Among 14 crystals of space group I-42m, we look for a density of states near the Fermi level of 0.079 states/eV per atom, give or take 0.010 states/eV per atom. The candidates are calculated one after another using r2SCAN in VASP 6.6.1. Here are the candidates together with their known mean atomic mass.

\begin{tabular}{lr}
\hline
candidate & mean atomic mass (u) \\
\hline
SrLaNb2O6 & 51 \\
CdCu2PbTe4 & 120 \\
KNb2BiO6 & 53 \\
MnCu2SnTe4 & 101 \\
Cu3AsSe4 & 73 \\
CoCu2PbSe4 & 89 \\
ZnAu2SnTe4 & 136 \\
SrRu2PbO6 & 59 \\
Cu3SbS4 & 55 \\
CoCu2SnSe4 & 78 \\
SrLaZr2O6 & 50 \\
BeAg2PbS4 & 70 \\
KYNb2O6 & 41 \\
Cu3BiTe4 & 114 \\
\hline
\end{tabular}

Earlier results for crystals of space group I-42m show that those with a higher mean atomic mass mostly have a lower density of states near the Fermi level. We use this to guide the choice.

Our first calculation is for SrRu2PbO6, and it gives a density of states near the Fermi level of 0.279 states/eV per atom. With the result above the target, the next choice is MnCu2SnTe4, which has a higher mean atomic mass of 101 u. Its result is 0.078 states/eV per atom. This crystal is the one we were looking for, and the search stops here.